The ionisation energy across films that contain aluminium and the crystal closest to a target

Out of 13 films that contain aluminium, we want the one with an ionisation energy of 6.3 eV, within 0.1 eV. Candidates are calculated in turn with PBEsol, using the unnamed code. Earlier calculations give the band gap of each candidate. The table below lists them.

| candidate | crystal structure | film | band gap (eV) |
|---|---|---|---|
| Al4SbP3(11-20) | R3m | 8.0 Å | 0.801 |
| AlGaIn2Sb4(11-20) | P3m1 | 4.5 Å | 1.367 |
| AlGaInP3(110) | C222_1 | 5.3 Å | 1.038 |
| Sc5Al5In10P4N16(010) | – | 8 Å, P at the surface | 1.186 |
| Sc5Al5In10As4N16(010) | – | 8 Å, As at the surface | 1.056 |
| AlGa4As3P2(100) | I-4m2 | 7.9 Å | 0.992 |
| AlGa2In2P5(010) | Cm | 6.0 Å | 0.452 |
| AlGa2SbAs2(11-20) | P3m1 | 8.2 Å | 0.785 |
| Al2SbP(11-20) | P3m1 | 18.4 Å | 0.649 |
| Al2InAsN2(11-20) | P3m1 | 3.5 Å | 1.780 |
| Al2B3SbN6(11-20) | – | 8 Å, Sb at the surface | 2.501 |
| AlGa2N3(100) | Imm2 | 7.9 Å | 1.786 |
| Cs3AlF6(110) | Fm-3m | 6.5 Å | 4.985 |

Earlier results for films that contain aluminium show that those with a larger band gap mostly have a higher ionisation energy. We use this to choose the next candidate.

For AlGaIn2Sb4(11-20), the first candidate, the ionisation energy is 5.1 eV. Too low, which points to a larger band gap. Cs3AlF6(110), at 4.985 eV, gives 6.3 eV. That is close enough to 6.3 eV. This crystal is the answer, and the search took two runs.